# Finding the biaxial strain in the (0001) plane at which Be (hcp) reaches a target density

To locate the biaxial strain in the (0001) plane at which Be (hcp) attains a density of 1.896 g/cm³ within 0.006 g/cm³, we performed PET-MAD-S 1.6 calculations in UPET at several settings. Only the settings -1.6, -0.8, 0, +0.8 and +1.6 % are admissible in the runs, which means that the search proceeds over these values alone.

We begin at +1.6 %, where the calculation yields 1.820 g/cm³. As the current result is too low and stretching a crystal usually lowers its density, the search continues on the side this indicates, with +0.8 %. That run gives 1.849 g/cm³. From a straight line through the last two points, the target should lie at about -0.50 %. The closest setting that can be used is -0.8 %, which yields 1.908 g/cm³. The target is enclosed by the values at -0.8 % and +0.8 %. A run at the intermediate setting 0 % gives 1.878 g/cm³. No available setting meets the tolerance. The target of 1.896 g/cm³ lies between the results for the neighbouring settings -0.8 % and 0 %, but neither comes close enough. The closer of the two is -0.8 %, with 1.908 g/cm³, and a straight line between the two results reaches the target at about -0.48 %.